At which share of Ti replaced by Zr does the lattice parameter a of TiSe2 (single layer) reach 3.716 Å, within 0.010 Å? We answer this with calculations using PBE in the unnamed code. Runs are available at 0, 33.3, 66.7 and 100 % and at no other settings.

Starting at 33.3 %, the calculation returns 3.630 Å. That is too low. With one run we cannot yet tell which way to go, so we try 100 % next and get 3.799 Å. A linear estimate from the last two runs points to about 67 %. The nearest setting available is 66.7 %, and there the result is 3.722 Å. That result is close enough to 3.716 Å, and we can stop.